This section determines the thickness of a film with (100) faces at which the density of states near the Fermi level of Ta3Ga2 (P4/mbm) equals 0.58 states/eV per atom to within 0.02 states/eV per atom, using PBEsol calculations in VASP. Within the present scheme, calculations are possible exclusively at 3.4, 6.8, 10.2 and 13.7 Å.

The initial run is made at 3.4 Å and yields 0.99 states/eV per atom. The search began at an extreme of the available settings. The value obtained there was too high, which leaves only settings on one side. Of these, 10.2 Å is taken next and gives 0.66 states/eV per atom.

Since the last step moved towards the target without reaching it, the setting is advanced further, to 13.7 Å, where the value is 0.58 states/eV per atom. Since this is within the tolerance, the search terminates here, having required three runs.